# Selecting among films that contain strontium by work function

The search asks which of 13 films that contain strontium has a work function of 2.64 eV, within 0.08 eV. The work function is calculated with PBEsol in VASP, one candidate at a time.

The following table lists the candidates together with their mean nearest-neighbour distance, which earlier calculations had already provided.

| candidate | crystal structure | film | mean nearest-neighbour distance (Å) |
|---|---|---|---|
| SrMnCuAs2(100) | I-4m2 | 8.1 Å | 2.523 |
| SrLa(11-20) | – | 8 Å, Sr at the surface | 3.552 |
| SrPb(010) | Cmcm | 6.1 Å | 3.291 |
| BaSrCuO3(010) | Imm2 | 4.0 Å | 2.089 |
| BaSrLa2(11-20) | – | 8 Å, Ba at the surface | 3.586 |
| SrLaPd4As4(010) | C2/m | 4.3 Å | 2.558 |
| SrSnP(001) | – | 9 Å, Sn at the surface | 2.620 |
| SrCo2As2(101) | I4/mmm | 3.7 Å | 2.407 |
| Sr2AuC(001) | Cmcm | 10.0 Å | 2.659 |
| SrPdPtAs2(110) | P4/nmm | 6.6 Å | 2.604 |
| SrMg2(10-10) | P6_3/mmc | 11.1 Å | 3.292 |
| SrNi2Ge2(101) | I4/mmm | 3.8 Å | 2.387 |
| SrCaMg4(10-10) | P6_3mc | 11.0 Å | 3.255 |

Among films that contain strontium, earlier results indicate that a larger mean nearest-neighbour distance mostly goes with a smaller work function, so the search was steered by the mean nearest-neighbour distance of each candidate.

The search begins with SrPdPtAs2(110), and the calculation gives 4.02 eV. The result is too high. A crystal with a larger mean nearest-neighbour distance is chosen next, namely SrLa(11-20), with 3.552 Å, and the calculation gives 2.66 eV. With this the search ended, since this crystal meets the target of 2.64 eV, after two runs in total.